### A crystal with a set minimum optical phonon frequency among crystals that contain aluminium

The aim is to find, among 11 crystals that contain aluminium, one with a minimum optical phonon frequency of 94.2 cm⁻¹, within 3.0 cm⁻¹. Candidates are calculated one by one with r2SCAN in the unnamed plane-wave code.

The table lists the bulk modulus for each candidate, taken from earlier calculations.

\begin{tabular}{lrr}
\hline
candidate & structure & bulk modulus (GPa) \\
\hline
AlGaInN3 & Cm & 179.66 \\
TaAl2Ru3 & P4/mmm & 236.76 \\
Al2GaInSb4 & Pmm2 & 51.95 \\
LuYAl2O6 & Imm2 & 208.65 \\
Zr4Al2CN & P-3m1 & 138.57 \\
Al5GaP3N3 & P3m1 & 122.36 \\
ScAl3Ga2N6 & P3m1 & 191.39 \\
Al5RhW2 & P4/mmm & 176.96 \\
Al3InO6 & R-3 & 194.39 \\
AlW3 & Pm-3n & 267.83 \\
Al4SbAsP2 & Pm & 75.05 \\
\hline
\end{tabular}

Among crystals that contain aluminium, earlier results link a higher bulk modulus to a higher minimum optical phonon frequency in most cases. The search uses this.

1. Candidate one is Al2GaInSb4, at 47.0 cm⁻¹.
2. Too low, so the search moves to a higher bulk modulus and takes Zr4Al2CN (138.57 GPa), which yields 74.0 cm⁻¹.
3. Drawing a straight line through the two latest points gives a bulk modulus near 203.37 GPa, so LuYAl2O6 (208.65 GPa) is next. It gives 79.8 cm⁻¹.
4. Since the result lies below the target, TaAl2Ru3 comes next, with a higher bulk modulus of 236.76 GPa. Its value is 95.5 cm⁻¹.

The search ends here. This crystal meets the target of 94.2 cm⁻¹.